Finding the biaxial strain in the (0001) plane that gives Sc2Ge2Te5 (P-3m1) a target mean nearest-neighbour distance

The question here is at which biaxial strain in the (0001) plane the mean nearest-neighbour distance of Sc2Ge2Te5 (P-3m1) reaches 2.905 Å, within 0.002 Å, and we answer it with rev-vdW-DF2 calculations in VASP. The settings open to us are -2.4, -1.2, 0, +1.2 and +2.4 %, and no runs are possible in between.

The first run, at 0 %, gives 2.916 Å. Our current value is too high. Physics points the way here: stretching a crystal usually moves its atoms apart. Following that, we moved to -1.2 % and obtained 2.905 Å. With that, the result sits within the tolerance of the target, and the search closes after two runs.